Which strain along [100] under uniaxial stress gives BaSrTi2O6 (Amm2) a mean nearest-neighbour distance of 2.066 Å, to within 0.001 Å? PBEsol runs in Quantum ESPRESSO 7.5 settle this. The accessible settings are limited to -1, -0.5, 0, +0.5 and +1 %.

First run: +1 %, giving 2.070 Å. The result so far is too high. As stretching a crystal usually moves its atoms apart, the search moves to +0.5 %, which yields 2.066 Å. That is within the tolerance. The search stops here, after two runs.